Among 16 crystals of space group Pm, the aim was a minimum direct gap of 0.31 eV to within 0.06 eV. Each candidate was calculated in turn with LDA in SIESTA. The formation energy of each candidate was known from earlier calculations:

```
candidate    formation energy (eV/atom)
W2Mo2Te6SeS                       -0.28
ZrWO5                             -3.10
Mo4Te2Se3S3                       -0.73
Si3Ge3N8                          -1.02
Sn4SeS7                           -0.59
Be3CdO4                           -2.38
Al3Ga2InAs6                       -0.39
In4SeS3                           -0.62
W2Mo2Se7S                         -0.72
Pb4TeSeS2                         -0.54
WTeSe                             -0.25
GePbSeS                           -0.45
Ge2Sb4Te7Se                       -0.13
Ge2Sn2Se3S                        -0.40
Al3Ga2InSb6                       -0.13
Si3Sn3N8                          -0.71
```

In earlier results for crystals of space group Pm, the minimum direct gap was mostly smaller when the formation energy was higher. The candidates were chosen with this in mind. We started with In4SeS3, which gave 1.27 eV. Too high: the next choice was Ge2Sb4Te7Se, whose formation energy was higher at -0.13 eV/atom. The result was 0.28 eV. This was the crystal being looked for, and the search ended there.